# Selecting among crystals that contain manganese by mean nearest-neighbour distance

The aim is to find, among 15 crystals that contain manganese, a crystal whose mean nearest-neighbour distance comes to 2.405 Å within 0.030 Å. The mean nearest-neighbour distance of one candidate at a time is calculated with SevenNet-l3i5 in SevenNet.

The following table lists the candidates together with their mean atomic masses, which were available beforehand.

| candidate | mean atomic mass (u) |
|---|---|
| Mn3GeC (Pm-3m) | 49.89 |
| MnCd (CsCl type) | 83.67 |
| Li2Mn3CuO8 (R-3m) | 26.45 |
| MnCu7As4 (Amm2) | 66.62 |
| MnCrB8 (P2/m) | 19.34 |
| MnB2 (P6/mmm) | 25.52 |
| Ba2ZrMnO6 (P4/mmm) | 51.68 |
| MgMn2Ni4Si (R-3m) | 49.63 |
| Mn3BeSe4 (P-43m) | 61.21 |
| MnCoNiSn (F-43m) | 72.82 |
| MnNiTe2 (R-3m) | 92.21 |
| MnCoSb (half-Heusler) | 78.54 |
| HfTa3Mn2Sb2 (Pm) | 134.34 |
| MnFeMo4B4 (P4/m) | 53.78 |
| MnCu3O4 (Fmmm) | 38.70 |

For crystals that contain manganese, earlier results show that the mean atomic mass and the mean nearest-neighbour distance mostly rise together, with a higher mean atomic mass usually meaning a larger mean nearest-neighbour distance. This pattern guided which candidates were tried.

1. Calculating Mn3GeC first yields a mean nearest-neighbour distance of 2.054 Å.
2. To bring the value up, the search turns to MnCd, which has a higher mean atomic mass of 83.67 u. Its result is 2.846 Å.
3. According to a linear estimate based on the last two results, a mean atomic mass of about 64.86 u should meet the target. Of the remaining candidates, MnCu7As4 lies closest at 66.62 u, and the calculation returns 2.501 Å.
4. Drawing a straight line through the two most recent results places the target near a mean atomic mass of 61.88 u. The nearest remaining candidate is Mn3BeSe4 (61.21 u), which yields 2.395 Å.

This crystal is the one that was looked for, and the search stopped here.